**Progress report: searching crystals of space group Pa-3 for a given formation energy**

My aim is a crystal among 10 crystals of space group Pa-3 with a formation energy of -0.19 eV/atom, give or take 0.04 eV/atom. I run PBEsol calculations in Quantum ESPRESSO for one candidate after another. Earlier calculations already provide the volume per atom of each candidate. I list these values here.

| candidate | volume per atom (Å³) |
|---|---|
| MoP2 | 17.2 |
| SnS2O6 | 14.2 |
| CdSe2 | 24.1 |
| PtP2 | 15.4 |
| CdTe2 | 30.1 |
| VS2 | 15.8 |
| RuO2 | 9.3 |
| CdS2 | 20.7 |
| SiP2 | 15.4 |
| PdSb2 | 22.6 |

Earlier results for crystals of space group Pa-3 show that those with a larger volume per atom mostly have a higher formation energy, and I used this to guide my choice.

1. I started with SnS2O6. Its formation energy comes out as -1.32 eV/atom.
2. The value is too low. So the next pick is CdTe2, whose volume per atom is larger, at 30.1 Å³. It gives -0.17 eV/atom.

This crystal is the one that matches the target of -0.19 eV/atom, so the search is complete.